This protocol describes a search through 13 crystals of two elements for an elastic constant C11 of 303 GPa, within 10 GPa. The candidates are calculated one by one with the chgnet package at the CHGNet 0.3.0 level. The following table gives, for each candidate, the volume per atom as found in earlier calculations.

```json
[
  {"candidate": "AlRh", "structure": "CsCl type", "volume per atom (Å³)": 13.57},
  {"candidate": "FeCo", "structure": "CsCl type", "volume per atom (Å³)": 11.39},
  {"candidate": "Al2O3", "structure": "R-3c", "volume per atom (Å³)": 8.77},
  {"candidate": "NbPb2", "structure": "P6_222", "volume per atom (Å³)": 23.98},
  {"candidate": "Al2O3", "structure": "R-3", "volume per atom (Å³)": 9.21},
  {"candidate": "ZnAg3", "structure": "Cu3Au type", "volume per atom (Å³)": 17.20},
  {"candidate": "GeC", "structure": "zinc blende", "volume per atom (Å³)": 12.21},
  {"candidate": "ScGa", "structure": "CsCl type", "volume per atom (Å³)": 18.77},
  {"candidate": "GaFe3", "structure": "Cu3Au type", "volume per atom (Å³)": 11.99},
  {"candidate": "AlPt", "structure": "CsCl type", "volume per atom (Å³)": 14.76},
  {"candidate": "La2O3", "structure": "P-3m1", "volume per atom (Å³)": 16.69},
  {"candidate": "LaIn3", "structure": "Cu3Au type", "volume per atom (Å³)": 27.55},
  {"candidate": "W3Mo", "structure": "P4/mmm", "volume per atom (Å³)": 16.13}
]
```

For crystals of two elements, earlier results indicate that the elastic constant C11 is mostly lower when the volume per atom is larger. The next candidate is chosen with this in mind. We start with FeCo and obtain an elastic constant C11 of 135 GPa. Too low. The next candidate should have a smaller volume per atom, so we take Al2O3 (R-3c), whose volume per atom is 8.77 Å³. Result: 400 GPa. From a linear estimate through the two most recent results, the target should lie at a volume per atom of about 9.73 Å³. The next candidate is Al2O3 (R-3), with 9.21 Å³, and it gives 371 GPa. The search ends here without a match. The results so far and the rule that guided the search indicate that the wanted crystal should have a volume per atom between 9.21 Å³ and 11.39 Å³, but none of the untried candidates falls in that range. The closest result came from Al2O3 (R-3), with 371 GPa. In all, three runs were made.